### Going through crystals of four elements for one with the wanted maximum zone-centre phonon frequency without LO shift

Looking for a maximum zone-centre phonon frequency without LO shift of 243.64 cm⁻¹ within 30.00 cm⁻¹ among 16 crystals of four elements, calculating one candidate at a time with MACE-MPA-0 in MACE. Earlier calculations give the mean nearest-neighbour distance for all candidates, collected in this table.

| candidate | structure | mean nearest-neighbour distance (Å) |
|---|---|---|
| Mg2HfTiO6 | Fm-3m | 2.112 |
| KScCo2O6 | P4/mmm | 2.013 |
| Mg4SiGeO8 | P3m1 | 1.824 |
| GaIn5As3N3 | Cm | 2.260 |
| Y2Ni3AsCl | R3m | 2.497 |
| TaCo8NiW2 | Pmm2 | 2.532 |
| Cs2InAuBr6 | I4/mmm | 2.879 |
| Ba2Na3LaO6 | P4/mmm | 2.305 |
| ScIn3Cu4O8 | C2/m | 1.938 |
| Ti2Mo2Si5Ge3 | Amm2 | 2.625 |
| GaIn2As2P | P3m1 | 2.548 |
| Al2CoCuRu2 | Cmmm | 2.534 |
| La2AlRuO6 | R-3 | 2.035 |
| MgTi2PbO6 | I4mm | 1.947 |
| BaAlGaTe4 | I222 | 2.803 |
| Mg2ZnGeO4 | Amm2 | 2.005 |

In earlier results for crystals of four elements, those with a larger mean nearest-neighbour distance mostly showed a lower maximum zone-centre phonon frequency without LO shift. So we lean on the mean nearest-neighbour distance when choosing.

First candidate: ScIn3Cu4O8, with a maximum zone-centre phonon frequency without LO shift of 624.29 cm⁻¹. Since the value exceeds the target, the next candidate is Y2Ni3AsCl, whose mean nearest-neighbour distance is larger at 2.497 Å. Its result is 238.74 cm⁻¹. This one fits 243.64 cm⁻¹ within the tolerance, so the search ends here after two runs.